## Search over pressure for a target lattice parameter c of LuNbO4 (P-4m2)

Which pressure gives LuNbO4 (P-4m2) a lattice parameter c of 5.1594 Å, to within 0.0100 Å? This is determined by calculations with r2SCAN in VASP. Runs are possible at 0, 5, 10 and 20 GPa only.

At 0 GPa, the result is 5.2847 Å.

Because pressure usually shortens the lattice parameters, a value that is too high calls for a move toward 10 GPa. That run gives 5.1655 Å. This matches the target within tolerance. Two runs in total.